### Which biaxial strain in its plane gives In4Se3S (single layer) the band gap we want

What biaxial strain in its plane puts the band gap of In4Se3S (single layer) at 2.00 eV? Within 0.02 eV is good enough. We try settings one by one with r2SCAN in VASP. The choices are 0, +0.8, +1.6 and +2.4 %. Those are the only settings we can run.

Start with +1.6 %. It comes out at 1.71 eV. That's too low. One run doesn't tell us which way to go. So we try +0.8 % next. It gives 1.85 eV. Draw a straight line through the last two runs. It hits the target at about -0.06 %. The nearest setting we can use is 0 %. There we get 2.00 eV. That is inside the tolerance. We end the search after three runs.